At what strain along [001] under uniaxial stress is the maximum atomic spin moment of NbCrN2 (P4/mmm) equal to 2.08 μB, within 0.01 μB? PBEsol calculations in Quantum ESPRESSO give the answer. The available settings are -0.8, 0, +0.8 and +1.6 %, and no others can be run.

First run: +0.8 %, result 2.14 μB.

That is too high, and one run does not show which way to go. A second run at 0 % gives 2.11 μB.

By a straight line through the last two points, the target lies at about -0.80 %. -0.8 % is the nearest setting and gives 2.08 μB.

That result is close enough to 2.08 μB. The search stops after three runs.